### Tuning the density of Si3GeSnC3 (P3m1) by strain along [11-20] under uniaxial stress

The question is which strain along [11-20] under uniaxial stress brings the density of Si3GeSnC3 (P3m1) to 4.597 g/cm³, within 0.004 g/cm³. Each run uses PBE+D3(BJ) in CP2K. Runs can be made at -1.6, -0.8, 0, +0.8 and +1.6 % and at no other settings.

The search starts at 0 % and gets 4.610 g/cm³.

The value so far is too high. Since stretching a crystal usually lowers its density, the next run uses +0.8 %, which gives 4.588 g/cm³. Between the neighbouring settings 0 % and +0.8 % the result passes 4.597 g/cm³, yet neither result is within tolerance. Closest: +0.8 %, with 4.588 g/cm³. Interpolating linearly gives about +0.47 %.